### A screen of elemental crystals by bulk modulus

Which of 12 elemental crystals has a bulk modulus of 57 GPa, within 10 GPa? This is answered by calculating the bulk modulus of one candidate at a time, with optB86b-vdW in VASP 6.6.1.

For each candidate, the volume per atom is already known from previous calculations. These values are listed below.

\begin{tabular}{lr}
\hline
candidate & volume per atom (Å³) \\
\hline
Ni (fcc) & 10.602 \\
Cu (fcc) & 11.662 \\
Ti (fcc) & 16.884 \\
Mo (bcc) & 15.561 \\
Ru (fcc) & 13.617 \\
C (diamond) & 5.694 \\
Pd (fcc) & 14.875 \\
Pd (hcp) & 14.953 \\
Ge (P6\_3/mmc) & 23.905 \\
Si (diamond) & 20.290 \\
Si (I4/mmm) & 21.418 \\
Ta (bcc) & 17.934 \\
\hline
\end{tabular}

Within elemental crystals, previous results show an opposite trend between the two properties: as the volume per atom increases, the bulk modulus mostly decreases. The next candidate is chosen with this in mind. First, Si (I4/mmm) is calculated. Its bulk modulus is 83 GPa. The last result is too high, so a crystal with a larger volume per atom is next: Ge, whose volume per atom is 23.905 Å³. It gives 61 GPa. This crystal fits the search, and no further candidates are needed.